Calculations with r2SCAN+rVV10 in the unnamed code are made for one candidate after another, to find which of 11 crystals of space group I4/mmm that contain copper has a mean nearest-neighbour distance of 2.5294 Å within 0.0200 Å. The following table lists the mean atomic mass of each candidate, which is already known.

| candidate | mean atomic mass (u) |
|---|---|
| CuPt3 | 162 |
| In8CoCuPd2 | 104 |
| InCuAg2 | 99 |
| Sr2CaCu2Sb2O8 | 48 |
| InCuAu2 | 143 |
| InCuPd2 | 98 |
| Cu8W | 77 |
| V7Cu | 53 |
| CuAg3 | 97 |
| LiCu2P2 | 39 |
| CuPd3 | 96 |

Previous calculations on crystals of space group I4/mmm that contain copper show a tendency for the mean nearest-neighbour distance to be larger when the mean atomic mass is higher, and this informs the selection.

First, InCuAg2 is calculated, giving 2.8384 Å.

This is too high, so a crystal with a lower mean atomic mass is taken next: V7Cu, whose mean atomic mass is 53 u. It gives 2.5272 Å.

The crystal therefore meets the requirement, and the search stops after two runs.